The aim here is to find the strain along [100] under uniaxial stress at which the uniaxial stress of TiNbSi4 (F222) reaches -3.0 GPa, within 0.5 GPa. The calculations use PBE in the unnamed code. Calculations were possible only at -1.6, -0.8, +0.8 and +1.6 %.

At -1.6 %, the first calculation gives -5.7 GPa.

The value so far is too low. Since more stretching needs more tensile stress, the next setting should lie on the side that corrects this, so we try -0.8 %, which gives -2.7 GPa.

That is close enough to the target of -3.0 GPa, and the search stops after two runs.